## Selecting from films that contain selenium by ionisation energy

The task is to find which of 14 films that contain selenium has an ionisation energy of 4.450 eV, within 0.070 eV. The ionisation energy is calculated for one candidate at a time, with r2SCAN in GPAW 26.7.0. The crystal structures had been relaxed beforehand with a different method, PBEsol.

For reference, the table lists the band gap of each candidate, taken from earlier calculations.

| candidate | crystal structure | film | band gap (eV) |
|---|---|---|---|
| CdHgTeSe(11-20) | R3m | 4.5 Å | 1.802 |
| TiSnSe4(110) | Imma | 5.2 Å | 0.695 |
| OsSe2(001) | – | 9 Å, Se at the surface | 0.382 |
| Cd2TeSe(110) | – | 9 Å, Se at the surface | 1.595 |
| Zn2Cd2TeSe3(010) | Cm | 6.3 Å | 2.263 |
| TlHgSe(001) | – | 7 Å, Tl at the surface | 0.689 |
| Hf3Se2O4(001) | – | 8 Å, Se at the surface | 1.270 |
| Os3Te2Se4(001) | – | 9 Å, Te at the surface | 0.313 |
| Pb2SeS(100) | Pmn2_1 | 8.6 Å | 1.267 |
| KHgSe(001) | – | 7 Å, K at the surface | 1.235 |
| SnPb2TeSe2(100) | Immm | 4.3 Å | 0.726 |
| Zn2TeSe(10-10) | – | 7 Å, Se at the surface | 2.410 |
| Cd3TeSe2(10-10) | – | 11 Å, Te at the surface | 1.114 |
| InCuSe2(110) | I-42d | 4.1 Å | 1.524 |

Among films that contain selenium, a larger band gap has mostly gone together with a higher ionisation energy in earlier results. This trend, which we apply only within films that contain selenium, guides our choice.

1. The first candidate is InCuSe2(110), whose ionisation energy comes out at 5.410 eV.
2. Since the result is above the target, we turn to a crystal with a smaller band gap, namely SnPb2TeSe2(100) (0.726 eV). It gives 4.152 eV.
3. Drawing a straight line through the last two results, we expect the target near a band gap of 0.915 eV. The closest remaining candidate is Cd3TeSe2(10-10) (1.114 eV), which yields 5.283 eV.

After three runs, the search stops without finding the crystal it was meant to find. The rule behind the search and the values obtained so far place the wanted band gap between 0.726 eV and 1.114 eV, but no remaining candidate has a band gap in that range. Of the crystals computed, SnPb2TeSe2(100) came closest, with 4.152 eV.